This search looked for a crystal among 16 crystals of four elements whose effective electron mass was 0.444 mₑ to within 0.010 mₑ. Each candidate was calculated separately with LDA in SIESTA. For each candidate, minimum direct gap was available from earlier calculations and is shown here.

<table>
<tr><th>candidate</th><th>structure</th><th>minimum direct gap (eV)</th></tr>
<tr><td>Mg3Zn3Se5S</td><td>Cm</td><td>1.750</td></tr>
<tr><td>Zn5TeSe3S</td><td>Imm2</td><td>1.120</td></tr>
<tr><td>ScAlGaN3</td><td>P3m1</td><td>1.968</td></tr>
<tr><td>GaPb2SbO6</td><td>P4/mmm</td><td>0.445</td></tr>
<tr><td>Ba3CaTa2O9</td><td>P-3m1</td><td>3.350</td></tr>
<tr><td>Al2Ga2InN5</td><td>Cm</td><td>2.013</td></tr>
<tr><td>Sc2Al3In3N8</td><td>Cmm2</td><td>1.878</td></tr>
<tr><td>Sn2Pb2Se3S</td><td>Pm</td><td>0.695</td></tr>
<tr><td>CdPbSeS</td><td>P3m1</td><td>1.575</td></tr>
<tr><td>Zn2Cd4SeS5</td><td>P3m1</td><td>0.758</td></tr>
<tr><td>Ba2BiAsO6</td><td>Fm-3m</td><td>2.233</td></tr>
<tr><td>LiGaNCl</td><td>R3m</td><td>2.689</td></tr>
<tr><td>MgZn2CdO4</td><td>R3m</td><td>0.436</td></tr>
<tr><td>Sc2AlInN4</td><td>P-4m2</td><td>1.988</td></tr>
<tr><td>Al2CuAsSe2</td><td>I-4m2</td><td>0.805</td></tr>
<tr><td>Al5B2Sb2As5</td><td>R3m</td><td>1.058</td></tr>
</table>

Among crystals of four elements, a larger minimum direct gap had mostly gone with a larger effective electron mass in earlier results, and the choice was guided by this.

1. Starting with GaPb2SbO6, the result was 0.204 mₑ.
2. Since the last result fell short of the target, ScAlGaN3 was tried next, as its minimum direct gap of 1.968 eV was larger. It gave 0.447 mₑ.

With a result within the tolerance around the target of 0.444 mₑ, this crystal was taken as the match after two runs.